Among 11 crystals that contain germanium, one with a minimum direct gap within 0.10 eV of 3.82 eV is sought. Calculations are performed with HSE06 in the unnamed code for a single candidate at a time.

The candidates and their mean nearest-neighbour distance, as known from earlier calculations, are given in the table below.

```
candidate,structure,mean nearest-neighbour distance (Å)
HfMnIrGe,F-43m,2.669
Ru4Si3Ge,R3,2.380
ZnAg2GeSe2S2,Fmm2,2.372
Ge2N2O,Cmc2_1,1.780
MgBeGe2As4,I-4,2.366
GeSnO4,I4_1md,1.902
GeS2,I-42d,2.226
InAgGeSe4,I-4,2.453
GeC,Iba2,1.761
Ba2GeO4,I4/mmm,2.145
GeO2,rutile,1.872
```

Earlier results for crystals that contain germanium show that those with a larger mean nearest-neighbour distance mostly have a smaller minimum direct gap. This guides the choice of candidates.

The first candidate is InAgGeSe4, with a calculated minimum direct gap of 1.91 eV. This is too low, so a crystal with a smaller mean nearest-neighbour distance is taken next. The choice is Ba2GeO4, with a mean nearest-neighbour distance of 2.145 Å, and it gives 4.62 eV. Drawing a straight line through the two most recent results, one expects the target at a mean nearest-neighbour distance of roughly 2.236 Å. Among those left, GeS2 (2.226 Å) is nearest, and its result is 3.88 eV. It is thus the crystal that was sought, and the search ends here.